Finding the biaxial strain in the (100) plane at which TaNbSb2 (Imm2) reaches a target in-plane stress

For TaNbSb2 (Imm2), which biaxial strain in the (100) plane brings the in-plane stress to -1.900 GPa? We accept a result within 0.300 GPa. Calculations are done with PBEsol, using VASP. Only -1.6, -0.8, +0.8 and +1.6 % can be used as settings.

The search begins at +0.8 %, where the value is 0.990 GPa. So far the value is too high. Physics helps here: more stretching needs more tensile stress. The next run therefore uses -1.6 % and gives -2.396 GPa. The target lies between the results at -1.6 % and +0.8 %. So the next run is at -0.8 %, between the two. It gives -1.040 GPa. The neighbours -1.6 % and -0.8 % enclose the target of -1.900 GPa. Still, neither result is within the tolerance. The best available setting is -1.6 %, with -2.396 GPa. A linear estimate places the target at roughly -1.31 %.